This search looks for the biaxial strain in the (001) plane at which the volume per atom of GaIn2AsP2 (Imm2) equals 25.089 Å³, to within 0.040 Å³. All runs are done with PBE+D3 in CP2K. The available settings are -0.75, 0, +0.75 and +1.5 %, and no others can be run.

The first setting is 0 %, and it gives 25.178 Å³.

So far the result is too high. It is known that stretching a crystal usually gives it more volume. This points to -0.75 % as the next setting, which gives 24.990 Å³. Among the available settings, none hits the target. The results for -0.75 % and 0 % bracket 25.089 Å³, and these two settings are neighbours. The better of them is 0 %, with 25.178 Å³. By linear interpolation, the target would be reached at roughly -0.36 %.